The task is to find the biaxial strain in the (010) plane at which Bi2Se3 (Pnma) has a band gap of 0.56 eV, to within 0.02 eV. Each run uses PBE+D3(BJ) in GPAW 26.7.0. Runs can only be done at -4.5, -3, -1.5 and 0 %. Nothing in between is available.

At -3 %, the first calculation yields 0.69 eV. Too high so far, and one run alone gives no direction. At 0 %, the second run yields 0.88 eV. From a linear estimate through the last two points, the target lies near -5.1 %. The closest available setting, -4.5 %, yields 0.56 eV. That is close enough to the target of 0.56 eV, so the search stops here after three runs.